# A search among crystals of two elements for a chosen refractive index

In this section I look among 13 crystals of two elements for one whose refractive index is 2.320, to within 0.020. Each candidate was calculated in turn with r2SCAN, using the unnamed code. The following table summarises the minimum direct gap of each candidate, taken from calculations carried out earlier.

| candidate | structure | minimum direct gap (eV) |
|---|---|---|
| ZrSe2 | I-42d | 2.184 |
| HfO2 | Pca2_1 | 5.163 |
| BeO | wurtzite | 8.551 |
| ZrO2 | Pbca | 4.371 |
| SiO2 | P2_1/c | 6.455 |
| In2O3 | R-3c | 1.836 |
| MgS2 | P6_3/mmc | 1.391 |
| MgO | rock salt | 5.684 |
| AlN | NiAs type | 5.913 |
| SrO | P6_3/mmc | 3.032 |
| Mg3N2 | R-3c | 1.821 |
| TiO2 | Fd-3m | 3.790 |
| BaO | rock salt | 2.377 |

To choose among the candidates, I rely on a trend seen in earlier results for crystals of two elements: where the minimum direct gap is larger, the refractive index is mostly lower. A first calculation, for SiO2, gives 1.535. This is too low, so I turned to a crystal with a smaller minimum direct gap: MgS2, whose minimum direct gap is 1.391 eV. It gives 2.326. The search is over: this is the crystal that meets the target of 2.320.